This section describes a search: at which share of As replaced by P does the density of RbCd4As3 (R-3m) come to 5.134 g/cm³, within 0.030 g/cm³? The calculations were done with PBE, using SIESTA 5.4.2. We can run the calculation at 0, 16.7, 50, 83.3 and 100 %, and at no other setting.

Our starting point is 16.7 %, which gives 5.509 g/cm³.

The value is above the target. With only one point we cannot tell the direction, so we try 0 % next and get 5.596 g/cm³.

Drawing a straight line through the last two results, we expect the target at about 89 %. The nearest setting we can use is 83.3 %, and it gives 5.120 g/cm³.

This meets the target of 5.134 g/cm³ within the tolerance, so no further runs are needed.